The aim is to find the biaxial strain in the (100) plane at which the density of WMoN2 (Pmm2) equals 13.041 g/cm³ to within 0.020 g/cm³. I use PBEsol calculations carried out with CP2K 2026.2. Only the settings -3, -2, -1 and 0 % could be computed, so the answer has to be chosen from among them.

My first run, at −3 %, gives 13.200 g/cm³. At this point my result was too high. It is known that stretching a crystal usually lowers its density, so the next setting I chose was −2 %, and it yielded 13.042 g/cm³. This is close enough to 13.041 g/cm³ to meet the tolerance, and I stopped there.